Band gap across crystals that contain boron: progress toward a match

Our aim was to identify, among 9 crystals that contain boron, a crystal with a band gap of 5.2 eV to within 0.1 eV. Each candidate's band gap was calculated in turn with PBE+D3(BJ) in the unnamed plane-wave code. For each of the candidates, the volume per atom is available from previous calculations, as shown below.

```
candidate,structure,volume per atom (Å³)
AlB2P3,P-3m1,14.983
B4SbN3,Pmm2,13.341
GaB3P2N2,Imm2,14.234
BN,wurtzite,5.879
InB5P3N3,Amm2,13.209
Al3B5As8,Pm,16.187
AlB3N4,P-6m2,10.347
GaB5P3N3,Amm2,12.769
GaB3AsN3,Pmm2,12.141
```

The selection was guided by the trend seen earlier for crystals that contain boron, in which a larger volume per atom mostly comes with a smaller band gap. The first candidate was GaB3P2N2, whose band gap came out as 1.3 eV. As that fell short of the target, BN followed, a crystal with a smaller volume per atom (5.879 Å³), and it gave 5.2 eV. This is the crystal that was sought, so the search ended here after two runs.